Task: find the biaxial strain in the (111) plane at which Ti3Ir (Pm-3n) has a density of 9.13 g/cm³ ± 0.01 g/cm³, using MACE-MPA-0 in MACE. Calculations are limited to the settings -3, -2, -1 and 0 %.

The run at 0 % comes first and returns 9.07 g/cm³.

So far the result is too low, and stretching a crystal usually lowers its density. The search therefore moves to -1 % and obtains 9.13 g/cm³. The result is close enough to 9.13 g/cm³, and the search ends here.